Objective: one of 12 crystals of space group Pc with a mean nearest-neighbour distance of 2.401 Å, to within 0.020 Å. Method: PBEsol in VASP, one candidate per run. Known values of mean atomic mass for all candidates are as follows.

| candidate | mean atomic mass (u) |
|---|---|
| Zn2SiGeP4 | 44 |
| ZrNbO4 | 41 |
| HfMoO4 | 56 |
| Pd2SeS3 | 65 |
| MgAs3P | 56 |
| Sb4SeS | 100 |
| Zn2SiGeAs4 | 66 |
| ZrHfS4 | 66 |
| CdPdP4 | 57 |
| Nb2AsP | 73 |
| TaSbO4 | 61 |
| Na2BeSiO4 | 18 |

Candidates are ordered using a trend found earlier for crystals of space group Pc, in which a higher mean atomic mass mostly goes with a larger mean nearest-neighbour distance.

The first calculation, for Sb4SeS, yields 2.695 Å. This is above the target, so the next candidate has a lower mean atomic mass: Nb2AsP, with a mean atomic mass of 73 u. It gives 2.526 Å. Since the result is too high, the next candidate has a lower mean atomic mass. Pd2SeS3, with 65 u, gives 2.218 Å. The last value lies below the target. Moving to a higher mean atomic mass, Zn2SiGeAs4 (66 u) is calculated, and 2.389 Å is obtained. This crystal is therefore identified as the one sought, and no further candidates are examined.